## Selection of a crystal with a chosen electron affinity from films that contain selenium

This search runs through 12 films that contain selenium to find an electron affinity of 4.65 eV, allowing 0.07 eV. Calculations with PBEsol in GPAW are done for one crystal at a time. The geometries come from an earlier relaxation with PBE. Earlier calculations give the band gap for every candidate. The values are as follows.

```
candidate          crystal structure    film  band gap (eV)
MgCd2Te2Se(11-20)               P3m1   9.1 Å          1.512
MgSe(110)                  rock salt   7.8 Å          1.186
NaBiSe2(001)                   Fd-3m  15.1 Å          1.307
Zn3Se2S(11-20)                  P3m1   4.0 Å          2.752
Cd2SeS(11-20)                   R-3m   7.9 Å          0.209
Cd3SeS2(11-20)                  P3m1   4.3 Å          2.189
BeCd2Se2S(010)                  Imm2   6.1 Å          1.359
Bi2SeO2(101)                  I4/mmm  11.2 Å          1.196
ZnSe(11-20)                 wurtzite   8.1 Å          2.017
TlBiSe2(11-20)                  R-3m   4.3 Å          1.594
Cd2HgSeS2(11-20)                P3m1   8.5 Å          1.162
In2Se3(0001)                    R-3c  12.6 Å          0.245
```

The choice is guided by earlier results for films that contain selenium. In these, a larger band gap mostly accompanies a smaller electron affinity. The calculation for TlBiSe2(11-20), the first candidate, yields 3.38 eV. The result falls short of the target. The next candidate should have a smaller band gap, and In2Se3(0001), at 0.245 eV, is chosen. It yields 5.93 eV. Joining the last two results by a straight line gives a band gap of about 0.922 eV for the target. Cd2HgSeS2(11-20), whose band gap is 1.162 eV, is the nearest remaining choice and gives 4.65 eV. The result matches the target of 4.65 eV within the tolerance. This crystal is the one looked for.